**Matching a target isotopically pure lattice thermal conductivity at 300 K among crystals that contain arsenic**

The aim is to find, among 10 crystals that contain arsenic, one whose isotopically pure lattice thermal conductivity at 300 K is 36.5 W/(m K) within 3.0 W/(m K). Candidates are done one at a time, with PET-OMAD-S in UPET. The candidates and their known mean atomic mass are as follows:

| candidate | structure | mean atomic mass (u) |
|---|---|---|
| Al2GaAs3 | P3m1 | 58 |
| Al2InAs3 | I-4m2 | 66 |
| AlB3As4 | P-43m | 45 |
| Ga3AlAs4 | I-42m | 67 |
| B4Sb3As | I-42m | 60 |
| AlBAs2 | P3m1 | 47 |
| Ga6Sb2AsP3 | P3m1 | 69 |
| Ga3InAs4 | P-43m | 78 |
| BeGeAs2 | I-42d | 58 |
| In5SbAs4 | Imm2 | 100 |

For crystals that contain arsenic, earlier results link mean atomic mass and isotopically pure lattice thermal conductivity at 300 K. A higher mean atomic mass usually comes with a lower isotopically pure lattice thermal conductivity at 300 K. The next candidate is chosen on this basis. The first candidate is AlBAs2. Its isotopically pure lattice thermal conductivity at 300 K comes out at 48.3 W/(m K). The result lies above the target. Next is Al2GaAs3, with a higher mean atomic mass of 58 u. It gives 34.7 W/(m K). This crystal is the one sought. No further candidates need checking.